Which of 10 point defects in crystals that contain tin has a change in volume per atom of -2.77 %, within 0.10 %? I calculated the change in volume per atom with r2SCAN+D3(BJ) in the unnamed plane-wave code, one candidate at a time.

I started from earlier calculations, which provide the distance to the site's neighbours of every candidate, as listed below.

| candidate | crystal structure | defect | mean distance to neighbours (Å) |
|---|---|---|---|
| SnSeS | P2/m | I-doped, cell of 24 atoms | 3.04 |
| CdSnTe3 | R3m | 25% Sb | 3.07 |
| MgSnO2 | Pm | Ga-doped, cell of 24 atoms | 1.93 |
| CdSn5O6 | Pmm2 | N-doped, cell of 24 atoms | 2.17 |
| CdAg5Sn2 | Pmm2 | Mg-doped, cell of 32 atoms | 2.99 |
| SnO | P4/nmm | 5% N | 2.16 |
| Pt2Sn3S10 | C2/m | As-doped, cell of 45 atoms | 2.65 |
| TiSnSe3S | Pm | 12.5% Sc | 2.67 |
| TiSnSeS3 | P3m1 | Zr-doped, cell of 36 atoms | 2.61 |
| Ge3Sn | Pmn2_1 | Al-doped, cell of 32 atoms | 2.46 |

To pick the next candidate, I leaned on a pattern seen in earlier results for point defects in crystals that contain tin: where the distance to the site's neighbours is larger, the change in volume per atom is mostly larger as well.

First up is Mg-doped CdAg5Sn2, with a change in volume per atom of -0.53 %. The value is too high, so the next candidate has a smaller distance to the site's neighbours: Al-doped Ge3Sn, at 2.46 Å, giving -1.49 %. That is too high, so next comes a crystal with a smaller distance to the site's neighbours: N-doped CdSn5O6, with 2.17 Å. It gives 0.47 %. That step with N-doped CdSn5O6 took me further from the target, which shows that the distance to the site's neighbours is not everything. The search goes on. Since the value is too high, I chose Ga-doped MgSnO2, with a distance to the site's neighbours of 1.93 Å, which is smaller. The result is -2.74 %. This crystal fits the target of -2.77 %, and I stopped there after four runs.